Tuning the in-plane stress of KNaI2 (R-3m) by biaxial strain in the (0001) plane

Using PBEsol in GPAW, we looked for the biaxial strain in the (0001) plane at which the in-plane stress of KNaI2 (R-3m) comes to -0.7 GPa, allowing a deviation of 0.1 GPa. Calculations are available only at -3, -1.5, +1.5 and +3 %, so the answer is limited to these settings.

Starting at +3 %, we obtain 0.5 GPa. The value so far is too high, and since more stretching needs more tensile stress, the next run moved to +1.5 %, which gave 0.3 GPa.

The change was in the right direction but too small, and the next run, at -1.5 %, goes further. It gives -0.3 GPa. By a linear estimate from the last two results the target lies near -3.5 %, so the next run was at -3 %, the closest available, giving -0.7 GPa. With this the target of -0.7 GPa is met within the tolerance, and the search is complete.